# Which of the crystals of space group P6_3mc that contain tin has the wanted lattice parameter a?

The task is to find which of 11 crystals of space group P6_3mc that contain tin has a lattice parameter a of 4.2100 Å, within 0.0400 Å. For this, the lattice parameter a of one candidate after another is calculated with LDA, using SIESTA 5.4.2.

The mean atomic mass of each candidate is already known and is listed in the following table.

```
candidate  mean atomic mass (u)
NaSnN                        52
SnC                          65
SnTeSe                      108
SnSeS                        77
SiSn                         73
NaSnAs                       72
SnTe2                       125
LiSnN                        47
SnS2                         61
AgSnN                        80
NaSnP                        58
```

In earlier results for crystals of space group P6_3mc that contain tin, crystals with a higher mean atomic mass mostly showed a larger lattice parameter a. Candidates are therefore picked with this trend in mind. The calculation is first made for NaSnP, giving 3.8610 Å. A higher mean atomic mass should bring the value up, so AgSnN is chosen, with 80 u. Its result is 3.2411 Å. For AgSnN, the result moved away from the target rather than towards it. It can be seen that mean atomic mass is not the only thing that matters. The search is therefore carried on. A higher mean atomic mass should bring the value up, so SnTe2 is chosen, with 125 u. Its result is 4.1833 Å. This result lies within the tolerance, and the search among the crystals is stopped here after three runs.